## Finding the pressure that gives V12AlSn3 (Pmmm) a set density

At which pressure does V12AlSn3 (Pmmm) reach a density of 7.6 g/cm³, within 0.1 g/cm³? PBE calculations in VASP answer this. Runs are possible only at 0, 5, 10 and 20 GPa.

The run at 0 GPa comes out at 6.9 g/cm³.

Because pressure raises the density, a value that is too low calls for 5 GPa. Result: 7.1 g/cm³.

A linear estimate puts the target at about 17.5 GPa, so 20 GPa is next and gives 7.6 g/cm³.

This lies within the tolerance. Done after three runs.